Which pressure brings the Fermi velocity of InAg3 (Cu3Au type) to 13.100 ×10⁵ m/s, within 0.060 ×10⁵ m/s? Calculations with LDA in Elk can answer this. The geometries used here come from an earlier relaxation with PBEsol. Runs are possible at 0, 5, 10, 15 and 20 GPa and at no other settings.

At 20 GPa, the calculation gives 13.317 ×10⁵ m/s. An extreme setting was used first, and the value it produced is too high. The remaining options are all on one side, so the next run is at 10 GPa, with the result 12.851 ×10⁵ m/s. A straight line through the last two runs reaches the target at about 15.3 GPa. The nearest available setting is 15 GPa, which gave 13.117 ×10⁵ m/s. That is close enough to the target of 13.100 ×10⁵ m/s, and the search concludes after three runs.